# Progress on screening crystals that contain boron by density of states near the Fermi level

We have 8 crystals that contain boron and want one whose density of states near the Fermi level is 0.207 states/eV per atom, give or take 0.020 states/eV per atom. The density of states near the Fermi level is calculated with SCAN in GPAW, one candidate at a time. Before these calculations, we relaxed all structures with r2SCAN.

The mean atomic mass is already known for every candidate and is listed below.

| candidate | structure | mean atomic mass (u) |
|---|---|---|
| Mo2BC | R-3m | 54 |
| ReB2 | P6_3/mmc | 69 |
| LaB2 | I4/mmm | 54 |
| YRh3B | Pm-3m | 82 |
| ZrB2 | P6/mmm | 38 |
| InBC | P6_3/mmc | 46 |
| InBSbN | P3m1 | 65 |
| YB6 | Pm-3m | 22 |

Earlier results for crystals that contain boron show that those with a higher mean atomic mass mostly have a higher density of states near the Fermi level. We use this to guide the choice.

First up is YRh3B, with a density of states near the Fermi level of 0.660 states/eV per atom.

That is too high, so we moved to a crystal with a lower mean atomic mass: ZrB2, at 38 u. It gives 0.101 states/eV per atom.

The straight line through the last two results reaches the target at a mean atomic mass of about 46 u, so InBC, with 46 u, is next. It comes out at 0.224 states/eV per atom.

With that, we have found the crystal we wanted, and no further candidates need checking.